# Which share of N replaced by As gives GaN (zinc blende) the wanted volume per atom

Runs with PBEsol in VASP 6.6.1 determine at which share of N replaced by As the volume per atom of GaN (zinc blende) equals 11.307 Å³, within 0.600 Å³. Only the settings 0, 33.3, 66.7 and 100 % are available for runs.

The first run, at 33.3 %, gives 14.551 Å³. Too high, and with only one run the right direction is unclear, so we probe 100 %, which returns 22.716 Å³. A linear estimate from the last two runs puts the target near 7 %. We run at 0 %, the closest available setting, and obtain 11.363 Å³. That is within the tolerance, which ends the search after three runs.